## Selecting a crystal from crystals that contain phosphorus by its band gap

Which of 14 crystals that contain phosphorus has a band gap of 0.61 eV, within 0.06 eV? To answer this, the band gap was calculated one candidate at a time using LDA in GPAW. The geometries were not relaxed as part of these calculations, but had been relaxed beforehand with PBE. Each candidate is listed below together with its mean atomic mass, which was known in advance.

\begin{tabular}{lr}
\hline
candidate & mean atomic mass (u) \\
\hline
Ga8As3P5 (Pm) & 58.6 \\
Al6As5P (P31m) & 47.3 \\
GaInP2 (Pmc2\_1) & 61.6 \\
Ga2In2SbP3 (Amm2) & 73.0 \\
Ta2Au2P3Cl3 (Amm2) & 95.5 \\
Ga2In2Sb2AsP (Pm) & 89.8 \\
Al3Ga2As2P3 (Cm) & 46.3 \\
Al2Ga2Sb2AsP (Pm) & 67.9 \\
Al5P4N (Imm2) & 27.3 \\
Ga2SbP (P-4m2) & 73.0 \\
Ga10SbAsP8 (Pm) & 57.1 \\
AlGa2As2P (P3m1) & 57.9 \\
AlGaInP3 (Cc) & 50.7 \\
AlGaInP3 (Imm2) & 50.7 \\
\hline
\end{tabular}

Since earlier results for crystals that contain phosphorus show that a higher mean atomic mass generally comes with a smaller band gap, this was used as a guide in the search.

I started with Al6As5P, and its band gap comes out as 1.65 eV.

The value is above the target, so the search moves to a candidate with a higher mean atomic mass. This is Ga2In2SbP3, whose mean atomic mass is 73.0 u, and it gives 0.00 eV.

The last two results give a straight line that reaches the target at a mean atomic mass of roughly 63.5 u, and GaInP2, whose mean atomic mass of 61.6 u is nearest among those left, gives 0.64 eV.

That is within the tolerance, which identifies this crystal as the one being searched for.